# Finding the share of Mg replaced by Be at which MgGeP2 (I-42d) reaches a target extinction coefficient at 193 nm

Here the share of Mg replaced by Be is varied until the extinction coefficient at 193 nm of MgGeP2 (I-42d) comes to 2.73, allowing 0.03 either way. Each run is an mBJ calculation in VASP 6.6.1. All structures used here come from an earlier relaxation with HSE06. Runs can be set up at 0, 25, 50, 75 and 100 %, but not at any setting other than these.

I started at 100 %, which gives 2.93. The first run used a setting at one end of the range, and its value came out too high. That leaves only the settings on one side, so the next run uses 50 %. It gives 2.55. A linear estimate based on the last two runs suggests 74 %. The closest setting is 75 %, and the calculation there gives 2.73. That is within tolerance of the target, so the search stops here.